For AlB3PN3 (Pmm2), which pressure brings the lattice parameter c to 4.989 Å, within 0.001 Å? Each trial is a PBE+D3(BJ) calculation in ABINIT 10.8.3. The available settings are 0, 1.5, 3 and 4.5 GPa. There are no runs at any other setting.

The first run is at 0 GPa and gives 5.009 Å. The value so far is too high. Since pressure usually shortens the lattice parameters, the next setting to try is 3 GPa, on the side that this points to. It gives 4.996 Å. A linear estimate from the last two runs gives about 4.6 GPa. The closest available setting is 4.5 GPa, and it gives 4.990 Å. This lies within the tolerance of the target, and the search is done.